We look for the strain along [001] under uniaxial stress that gives SnO2 (rutile) a volume per atom of 12.70 Å³, within 0.01 Å³, using SevenNet-0 calculations in SevenNet. Keep in mind that calculations are possible at -3, -1.5, 0, +1.5 and +3 % only.

Starting at 0 %, the result is 12.60 Å³.

So far the result is too low, and it is known that stretching a crystal usually gives it more volume. The search therefore continues with +1.5 % and obtains 12.65 Å³.

A straight line through the last two runs reaches the target at about +3.0 %. The nearest available setting is +3 %, which gives 12.69 Å³.

That is close enough to 12.70 Å³ to lie within the tolerance, so the search stops after three runs.